There are 8 candidates, all crystals that contain lithium. The goal is a heat capacity at 300 K of 23.19 J/(K·mol of atoms), with a tolerance of 0.10 J/(K·mol of atoms). Calculations use PBE in VASP, one crystal at a time. Earlier calculations give the volume per atom of each candidate:

| candidate | structure | volume per atom (Å³) |
|---|---|---|
| LiF | rock salt | 8.36 |
| NaLi3 | Fm-3m | 24.42 |
| LiPb | CsCl type | 22.64 |
| Li2O | antifluorite | 8.25 |
| LiScAl6 | Fm-3m | 16.92 |
| LiAl3 | Cu3Au type | 16.30 |
| LiCl | rock salt | 17.02 |
| Li2S | antifluorite | 15.53 |

Among crystals that contain lithium, a larger volume per atom mostly goes with a higher heat capacity at 300 K. Earlier results show this. The choice of candidate follows it.

First up: LiF, with a calculated heat capacity at 300 K of 21.66 J/(K·mol of atoms). The value lies below the target. A candidate with a larger volume per atom is needed. Li2S, at 15.53 Å³, gives 21.63 J/(K·mol of atoms). The result for Li2S moved away from the target. This goes against the rule of thumb. The volume per atom alone does not decide the outcome. Since the value is too low, the next candidate should have a larger volume per atom. I take LiCl (17.02 Å³), which yields 25.48 J/(K·mol of atoms). Linear estimate for the volume per atom: about 16.13 Å³. Nearest remaining candidate: LiAl3, at 16.30 Å³. Result: 23.18 J/(K·mol of atoms). This crystal meets the target of 23.19 J/(K·mol of atoms). The search stops.